We look for the pressure at which ReMoS6 (P4/m) has a mean nearest-neighbour distance of 2.184 Å (to within 0.002 Å), using PBEsol in VASP. Runs can be performed at 0, 2, 4, 6 and 8 GPa, but not at any intermediate setting.

The first calculation, at 0 GPa, yields 2.198 Å. So far the value is too high. We know that pressure usually brings the atoms closer together, so the search continues with 4 GPa and obtains 2.172 Å. Fitting a straight line to the last two runs gives about 2.2 GPa. Running at 2 GPa, the nearest setting, yields 2.184 Å. This lies within the tolerance, which completes the search.